I go through 10 crystals that contain oxygen one by one, calculating the shear modulus with PET-OMAD-S in UPET, until one is within 6.0 GPa of 202.1 GPa.

For each candidate the volume per atom is already known from earlier calculations, as follows.

```
candidate	volume per atom (Å³)
Na8S3O (Pm-3m)	20.65
Ca2ZnWO6 (Fm-3m)	11.98
Hf2SiGeO8 (Pmmm)	10.67
SiO2 (rutile)	7.86
Y2VAsO8 (I-4m2)	13.17
VPO4 (I4_1/a)	8.67
BaMo2PbO8 (I-4)	15.58
Li2ZrMoO6 (R3)	10.63
CaWO4 (I4_1/a)	12.81
WSi3O8 (Cmmm)	8.76
```

In earlier results for crystals that contain oxygen, volumes per atom and shear moduli mostly move in opposite directions, a larger volume per atom with a lower shear modulus. That guides which candidate I try.

I start with VPO4: 70.2 GPa. Too low. I switch to a smaller volume per atom, choosing SiO2 at 7.86 Å³: 203.4 GPa. This crystal meets the target of 202.1 GPa, and the search is over.